# Finding a crystal with a chosen minimum direct gap among crystals of three elements

Among 9 crystals of three elements, one with a minimum direct gap of 2.433 eV is wanted, to within 0.100 eV. The minimum direct gap is obtained for each candidate in turn with G0W0@PBEsol, using VASP. The geometries were taken from an earlier relaxation with PBEsol.

Each candidate is listed below together with its mean atomic mass, which is already known.

```
candidate         mean atomic mass (u)
Ga2AsP (Pmn2_1)                     61
AlIn5P6 (P-4m2)                     66
K2AuAs (Cmcm)                       88
Rb2TeCl6 (Fm-3m)                    57
AlIn3O6 (R3)                        47
NaScO2 (R-3m)                       25
AlBN2 (C2)                          16
Hf2SnO6 (P-3m1)                     64
CdZnS2 (P3m1)                       60
```

Among crystals of three elements, a higher mean atomic mass has mostly gone with a smaller minimum direct gap in earlier results, and the choice of candidates is guided by this.

1. First, Ga2AsP is calculated, giving a minimum direct gap of 1.781 eV.
2. The value is too low. A crystal with a lower mean atomic mass is taken next, Rb2TeCl6 (57 u), and gives 4.337 eV.
3. Too high, so the search moves to a higher mean atomic mass. CdZnS2, at 60 u, yields 2.372 eV.

The search therefore ends here, after three runs, with this crystal as the answer.